Among 11 crystals that contain calcium, a crystal is sought with a density of 2.8 g/cm³, within a tolerance of 0.1 g/cm³. The density of each candidate is calculated in turn with rev-vdW-DF2, using CP2K. Each candidate is listed below with its mean atomic mass, which does not need to be calculated.

| candidate | mean atomic mass (u) |
|---|---|
| RbCaAs (P4/nmm) | 66.8 |
| K2Ca2BrCl5 (Cmmm) | 41.6 |
| Ca2GaPb (Amm2) | 89.3 |
| SrCaBr2Cl2 (R3m) | 59.7 |
| CaAl2 (cubic Laves) | 31.3 |
| CaYAsS (P4/mmm) | 59.0 |
| CaMgC2O6 (R-3) | 18.4 |
| CaBrCl (Cmmm) | 51.8 |
| SrCaBr4 (R-3m) | 74.6 |
| CaHg (CsCl type) | 120.3 |
| Cs2Ca2BrCl5 (Cmmm) | 60.3 |

For crystals that contain calcium, earlier results suggest that a higher mean atomic mass usually accompanies a higher density, and the candidates are chosen with this in mind.

The first calculation, for SrCaBr2Cl2, gives a density of 3.4 g/cm³. To lower the result, the search moves to a lower mean atomic mass, selecting CaBrCl (51.8 u). The value obtained is 2.8 g/cm³. This crystal is therefore the one sought, and the search ends.